# Screening films that contain tin for a set surface energy

The task: find, among 13 films that contain tin, a crystal whose surface energy comes within 0.04 J/m² of 0.79 J/m². MACE computes one candidate after the other with MACE-MPA-0.

The table below shows the mean nearest-neighbour distance of every candidate, taken from earlier calculations.

| candidate | crystal structure | film | mean nearest-neighbour distance (Å) |
|---|---|---|---|
| CuAuSn2(010) | Imm2 | 10.7 Å | 2.676 |
| SnPb(11-20) | R-3m | 8.5 Å | 3.258 |
| GeSnO4(100) | Cmmm | 6.5 Å | 1.910 |
| Si3GeSn2C4(11-20) | R3m | 3.4 Å | 1.932 |
| Cd2Sn3O8(110) | C2/m | 10.9 Å | 2.083 |
| LiCuSn2(11-20) | P-3m1 | 4.2 Å | 2.665 |
| SnS2(110) | I-42d | 8.7 Å | 2.357 |
| CdAuSn8(010) | C222 | 5.9 Å | 2.889 |
| NiPdSn4(101) | P4/mmm | 14.6 Å | 2.730 |
| SnGeSiC(11-20) | R3m | 7.5 Å | 2.048 |
| Zr2NiPtSn2(11-20) | R3m | 8.9 Å | 2.637 |
| SnS(110) | Pnma | 5.7 Å | 2.522 |
| Sc2Ni2Sn(100) | P4/mbm | 3.6 Å | 2.482 |

Earlier results for films that contain tin show that those with a larger mean nearest-neighbour distance mostly have a lower surface energy. This trend guides the choice of candidates.

NiPdSn4(101) goes first, with a surface energy of 0.53 J/m². That is too low, so we pick a crystal with a smaller mean nearest-neighbour distance: Sc2Ni2Sn(100), with 2.482 Å. It gives 1.30 J/m². A straight line through the last two results puts the target at a mean nearest-neighbour distance of about 2.646 Å. Of the remaining candidates, Zr2NiPtSn2(11-20) comes nearest with 2.637 Å, and it gives 1.55 J/m². Zr2NiPtSn2(11-20) goes the wrong way, which shows that the mean nearest-neighbour distance alone does not decide the outcome. We carry on. Since the value lies above the target, we choose CuAuSn2(010) for its larger mean nearest-neighbour distance, 2.676 Å. Its result is 0.76 J/m². With that, the search finds its crystal and ends.